The aim here is to find the thickness of a film with (0001) faces at which WSn2 (P6_222) attains a work function of 4.30 eV, to within 0.01 eV. The work function is computed with PBEsol in SIESTA. No settings other than 5, 7.5, 10 and 12.5 Å were considered in the runs.

Starting at 12.5 Å, the result is 4.10 eV. A value that is too low at the very end of the range leaves only one direction open. The search accordingly moves to 7.5 Å, where the result is 4.21 eV. The direction was correct, though the step was not large enough. At 5 Å, further on, the value is 4.30 eV. This meets the target of 4.30 eV within the tolerance, which concludes the search after three runs.